The task is to find, among 11 crystals of space group P2_1/m that contain oxygen, a crystal whose density is 3.13 g/cm³ within 0.20 g/cm³. Each candidate is computed in turn with SevenNet-0 in SevenNet 0.13.0. Already available for each candidate is its mean atomic mass, as listed here.

| candidate | mean atomic mass (u) |
|---|---|
| GeSnO4 | 42.56 |
| Y2O3 | 45.16 |
| SnSO3 | 39.75 |
| WMoO6 | 46.97 |
| K2SiSnCO7 | 29.08 |
| HfSnO4 | 60.20 |
| Li2SiSnCO7 | 23.72 |
| PbTeO3 | 76.56 |
| CdSnO2 | 65.78 |
| PbSO3 | 57.45 |
| Y2Si2O7 | 31.45 |

For crystals of space group P2_1/m that contain oxygen, a higher mean atomic mass mostly goes with a higher density, as earlier results show. We use this to choose. Starting with Y2Si2O7, the calculation gives a density of 3.93 g/cm³. To bring the value down, Li2SiSnCO7 is calculated (mean atomic mass 23.72 u, lower): 3.20 g/cm³. That result matches the target of 3.13 g/cm³, and the search stops after two runs.